This section records a search for the pressure that brings the band gap of Si2GeN4 (R3m) to 2.59 eV, with a tolerance of 0.01 eV. All runs use LDA in VASP 6.6.1. Calculations are available only at the following settings: 0, 2.5, 5, 7.5 and 10 GPa.

The search begins at 0 GPa, which gives 2.56 eV.

The first run was made at a setting at one end of the range, and its value was too low, so only settings on one side remain. The next run therefore uses 2.5 GPa, which gives 2.60 eV.

As this falls within the tolerance, the search is complete.

Interpolated between the runs, the setting for exactly 2.59 eV is about 1.87 GPa.